We want the biaxial strain in the (001) plane at which the density of AlGaAg2Se4 (I-4) comes to 5.263 g/cm³, give or take 0.005 g/cm³. Calculations with PET-MAD-S 1.6 in UPET 0.3.1 should tell us. The settings available for runs are -1.6, -0.8, 0, +0.8 and +1.6 %, and only those.

At 0 %, the first result is 5.273 g/cm³. So far the result is too high. We know that stretching a crystal usually lowers its density, so that points to +0.8 % as the next setting. It gives 5.250 g/cm³. The search ends without a match. 0 % and +0.8 % are neighbouring settings whose results bracket 5.263 g/cm³, yet both miss the tolerance. Best available: 0 %, with 5.273 g/cm³. Interpolating linearly between them gives about +0.35 %.